Which of 10 crystals that contain hafnium has a formation energy of -1.478 eV/atom within 0.070 eV/atom? Candidates are calculated one after the other with PBE in the unnamed plane-wave code. Values of mean nearest-neighbour distance for each candidate, from earlier calculations, are listed below.

| candidate | mean nearest-neighbour distance (Å) |
|---|---|
| HfTi3 (P4/mmm) | 2.9237 |
| HfSeO5 (Pnma) | 1.7301 |
| HfNbSi2 (Pmc2_1) | 2.5440 |
| ZrHfTi2N4O2 (P1) | 1.9642 |
| KHf2RuO6 (C2/m) | 2.0677 |
| HfSnO4 (C2/m) | 2.0676 |
| ZrHfCN (Pm) | 2.2912 |
| ScHfN2 (P4/nmm) | 2.2214 |
| ZrHfCN (C2/m) | 2.2987 |
| Hf2V2SiGe (P4mm) | 2.6157 |

The selection uses a trend from earlier results for crystals that contain hafnium: where the mean nearest-neighbour distance is larger, the formation energy is mostly higher.

First run: ZrHfCN (C2/m), with a formation energy of -1.382 eV/atom. Too high. Moving to a smaller mean nearest-neighbour distance, the next run is ZrHfCN (Pm) (mean nearest-neighbour distance 2.2912 Å), with a result of -1.383 eV/atom. Since the value is above the target, ScHfN2 is chosen next for its smaller mean nearest-neighbour distance of 2.2214 Å. It yields -1.841 eV/atom. The search ends without a match. Based on the results so far and the selection rule, the wanted crystal should have a mean nearest-neighbour distance between 2.2214 Å and 2.2912 Å, but none of the remaining candidates falls in that range. The closest result was that of ZrHfCN (Pm), at -1.383 eV/atom.